I looked for a crystal with a band gap of 3.876 eV, within 0.200 eV, among 15 crystals that contain germanium, working through them one at a time with PBE in ABINIT 10.8.3. Before these calculations, the structures were relaxed with r2SCAN.

The mean atomic mass was known beforehand for all candidates, and I have listed it in the table below.

| candidate | mean atomic mass (u) |
|---|---|
| Mg2SiGeN4 (Pc) | 25.67 |
| CsGeI3 (cubic perovskite) | 117.25 |
| TiTa2WSi4Ge4 (C222) | 83.04 |
| LiIn2Ge (Heusler) | 77.30 |
| GeO2 (P3_221) | 34.88 |
| Si3Ge (Pmma) | 39.22 |
| LiPd2Ge (Heusler) | 73.10 |
| GeO2 (rutile) | 34.88 |
| LiGa2Ge (Heusler) | 54.75 |
| TiTaSi2Ge2 (F222) | 71.71 |
| GeO2 (I-42d) | 34.88 |
| SiGe (wurtzite) | 50.36 |
| Si2GeO6 (C2/c) | 24.98 |
| Zr2Ge2SnC (I-4m2) | 76.40 |
| Si3Ge5 (Cm) | 55.93 |

Among crystals that contain germanium, a higher mean atomic mass has mostly gone with a smaller band gap in earlier results, which helped decide which candidate to try.

The search began with Si3Ge5, at 0.164 eV.

That is too low, so next I took a crystal with a lower mean atomic mass: Si2GeO6, whose mean atomic mass is 24.98 u. It gave 3.786 eV.

This is therefore the crystal the search was meant to find, reached after two runs.